**Search over pressure for a prescribed minimum direct gap of CeO2 (fluorite)**

This search determines the pressure that brings the minimum direct gap of CeO2 (fluorite) to 2.316 eV, within 0.008 eV. Calculations use r2SCAN and are performed in GPAW 26.7.0. Runs are available only at the following settings: 0, 2.5, 5 and 10 GPa.

The first run is made at 10 GPa and gives 2.422 eV. The initial run, at the outermost available setting, gave a value that is too high. One side of the range is left. 5 GPa is tried next and yields 2.343 eV. From a linear estimate the target lies at about 3.3 GPa. At 2.5 GPa, the nearest available setting, the value is 2.301 eV. Since the target of 2.316 eV lies between the results for the adjacent settings 2.5 GPa and 5 GPa, and neither is within the tolerance, the search stops here. Best result: 2.5 GPa, with 2.301 eV. The straight line joining both results crosses the target at roughly 3.4 GPa.

Summary of all runs, in the order carried out:

```
pressure (GPa)  minimum direct gap (eV)
10                                2.422
5                                 2.343
2.5                               2.301
```